**Search for a target formation energy among crystals of space group I4_1md that contain germanium**

Calculations with PBEsol in VASP 6.6.1, made for one candidate at a time, are used to identify which of 10 crystals of space group I4_1md that contain germanium has a formation energy of -0.447 eV/atom, within 0.070 eV/atom. Earlier calculations give the volume per atom of each candidate, as listed below.

| candidate | volume per atom (Å³) |
|---|---|
| HfGeO4 | 10.95 |
| CeAlGe | 21.46 |
| VGeO4 | 9.60 |
| GePbO4 | 11.79 |
| SiGeO4 | 8.63 |
| WGeO4 | 10.79 |
| LiAlGe | 20.33 |
| VGeS4 | 18.53 |
| BaAlGe | 27.05 |
| LaAlGe | 22.80 |

For crystals of space group I4_1md that contain germanium, earlier results indicate that the formation energy is mostly higher where the volume per atom is larger. This trend guides the choice.

For the first candidate, GePbO4, the formation energy comes out as -1.264 eV/atom.

Because the last result is too low, VGeS4 is chosen next for its larger volume per atom, 18.53 Å³. It yields -0.454 eV/atom.

In total two runs were needed to find the crystal that was looked for.